At which strain along [001] under uniaxial stress does the mean nearest-neighbour distance of SrLaFe2O6 (P4/mmm) reach 2.0564 Å, within 0.0006 Å? This is determined by calculations with PBEsol in VASP. No settings other than -1, 0, +1 and +2 % were considered in the calculations.

A first run is made at 0 %. It gives 2.0510 Å. The next run used +1 %, which gave 2.0561 Å. This setting was chosen on the side indicated by physics, since stretching a crystal usually moves its atoms apart and the preceding value was too low. The target 2.0564 Å is thereby reached within the tolerance, and no further runs were made.